The task is to find, among 10 crystals of space group R3m that contain oxygen, one whose longitudinal speed of sound equals 4.47 km/s within 0.10 km/s. Each candidate is calculated in turn with MACE 0.3.16 at the MACE-MPA-0 level. Each candidate is listed with its mean atomic mass, which is known beforehand.

| candidate | mean atomic mass (u) |
|---|---|
| RuBiO3 | 71.61 |
| Sn4SeSO6 | 56.82 |
| CaPt3PbO8 | 73.89 |
| CdCuO2 | 51.99 |
| GaInO3 | 46.51 |
| AlGaO3 | 28.94 |
| ZnAl3GaCdO8 | 32.60 |
| SrHfO2 | 74.53 |
| Al8C4S3O | 23.50 |
| MnSbO3 | 44.94 |

Among crystals of space group R3m that contain oxygen, those with a higher mean atomic mass have mostly been found to have a lower longitudinal speed of sound. The choice is guided accordingly.

1. A first calculation is made for Al8C4S3O, giving 7.74 km/s.
2. Since the result is too high, a higher mean atomic mass is required. The candidate Sn4SeSO6 (56.82 u) gives 4.65 km/s.
3. As the value lies above the target, CaPt3PbO8 is selected, having a higher mean atomic mass of 73.89 u. It gives 4.12 km/s.
4. Too low a value calls for a lower mean atomic mass, and RuBiO3, with 71.61 u, is calculated next, yielding 4.45 km/s.

This is the crystal that was sought, and the search ends after four runs.